### Effect of strain along [0001] under uniaxial stress on the band gap of HfSiC2 (P3m1)

The search determines the strain along [0001] under uniaxial stress at which the band gap of HfSiC2 (P3m1) reaches 1.017 eV to within 0.020 eV, using AM05 calculations in VASP. The computed data cover only the settings -2, -1, 0, +1 and +2 %.

At -2 % the result is 1.448 eV. With the first run at the end of the range already too high, the remaining candidates lie on one side. Of these, -1 % comes next and gives 1.335 eV. By a straight line through the two latest runs, the target lies at about +1.8 %, so +2 % is next, giving 1.018 eV. The target of 1.017 eV is thus met within the tolerance.

All runs are summarized below in the order in which they were carried out.

```json
[
  {"strain (%)": -2, "band gap (eV)": 1.448},
  {"strain (%)": -1, "band gap (eV)": 1.335},
  {"strain (%)": 2, "band gap (eV)": 1.018}
]
```